### Finding the pressure that gives BaNaNbBiO6 (F-43m) a target mean nearest-neighbour distance

At what pressure does BaNaNbBiO6 (F-43m) reach a mean nearest-neighbour distance of 2.2082 Å, to within 0.0030 Å? To find out, we run PBE calculations in VASP at several settings. The set of settings that can be run is fixed to 0, 4, 8, 12 and 16 GPa.

Running at 0 GPa first, we obtain 2.2288 Å. So far the value is too high, and pressure usually brings the atoms closer together. That points to 4 GPa as the next setting, and it gives 2.2102 Å. That is close enough to 2.2082 Å, and the search ends after two runs.